We sought, among 12 crystals that contain nitrogen, a crystal with a Debye temperature of 245.9 K, within 9.0 K. The Debye temperature was calculated for one candidate at a time with SevenNet-l3i5 in SevenNet.

The table below gives the volume per atom of each candidate, taken from earlier calculations.

| candidate | structure | volume per atom (Å³) |
|---|---|---|
| YAlGa4N6 | Cm | 12.5 |
| Sr2NF | Fd-3m | 19.3 |
| Sc2AlInN4 | P2/m | 11.3 |
| ScN | zinc blende | 14.7 |
| Zr2Hf2C3N | R-3m | 12.7 |
| Nb3N2 | R-3m | 12.7 |
| GaInAsN | Pm | 19.2 |
| Zr2HfN3 | C2/m | 12.1 |
| Ti2Ta3NbN6 | P-6m2 | 10.5 |
| Ti5In2CoN2 | I4/mmm | 14.2 |
| HfTiRu2N2 | Pm | 12.3 |
| Sc4AlGa3In2N10 | Cm | 11.1 |

Among crystals that contain nitrogen, a larger volume per atom has in earlier results mostly gone with a lower Debye temperature. The selection of candidates was guided accordingly.

The first calculation, for Ti5In2CoN2, yields a Debye temperature of 379.2 K.

Since the result is too high, a candidate with a larger volume per atom was selected, namely GaInAsN (19.2 Å³), which gives 244.7 K.

This is the crystal sought, identified after two runs.